# Pressure as a handle on the minimum optical phonon frequency of CS2 (rutile)

The goal is a minimum optical phonon frequency of 60.5 cm⁻¹, within 1.0 cm⁻¹, for CS2 (rutile). The setting to adjust is the pressure, and each run uses rVV10 in Quantum ESPRESSO 7.5. You may choose from 0, 0.5, 1, 1.5 and 2 GPa, and no other settings are possible.

A first calculation at 1 GPa yields 69.1 cm⁻¹. At this point the result is too high, but one run cannot show the direction. A second run at 2 GPa yields 81.8 cm⁻¹. The last two runs, joined by a straight line, point to about 0.32 GPa. At 0.5 GPa, the nearest setting available, the result is 65.2 cm⁻¹. Taking a straight line through the last two points, the target falls at about 0.08 GPa. Running at the nearest setting, 0 GPa, gives 60.0 cm⁻¹. The target of 60.5 cm⁻¹ is now met within the tolerance, and the search is complete.